The change in volume per atom of Ni2Ge (P6_3/mmc) depends on the pressure. We look for the setting that gives -7.94 %, within 0.30 %. Each run uses PBEsol in Quantum ESPRESSO. Our data set gives results at 5, 10, 15 and 20 GPa only.

We start at 5 GPa. The result is -2.31 %. The first run used a setting at one end of the range and gave a value that is too high. Only settings on one side remain. The next run therefore uses 15 GPa, which gives -6.20 %. The last two runs give a linear estimate of about 19.5 GPa. We choose 20 GPa, the closest setting, and find -7.84 %. The result is within the tolerance, so no further run is needed.